**Screening crystals that contain cadmium for a target effective hole mass**

Using CP2K with PBEsol, candidates from 9 crystals that contain cadmium are calculated one by one until one has an effective hole mass of 0.488 mₑ within 0.020 mₑ. Before the calculations, each structure was relaxed with PBE. From earlier calculations, each candidate has a known band gap:

| candidate | structure | band gap (eV) |
|---|---|---|
| ZnCdCo4O8 | F-43m | 0.535 |
| Cd6Te5Se | P31m | 0.382 |
| Cs2CdSnI6 | P4/m | 0.642 |
| Zn4CdSeS4 | R3m | 0.490 |
| MgZn3Cd2O6 | R3 | 0.477 |
| Zn4CdS5 | I-4m2 | 1.482 |
| ZnCd3Te2Se2 | Cmm2 | 0.325 |
| ZnCdSn2O4 | P4mm | 0.698 |
| Ga2CdS4 | I-4 | 1.942 |

For crystals that contain cadmium, a larger band gap has mostly gone with a larger effective hole mass in earlier results. The choice is guided by that.

For Cs2CdSnI6, the first candidate, the effective hole mass is 0.305 mₑ. Below target, so the search moves to a larger band gap: ZnCdSn2O4 at 0.698 eV gives 0.499 mₑ. That matches the target of 0.488 mₑ, so this is the crystal the search was looking for. Total: two runs.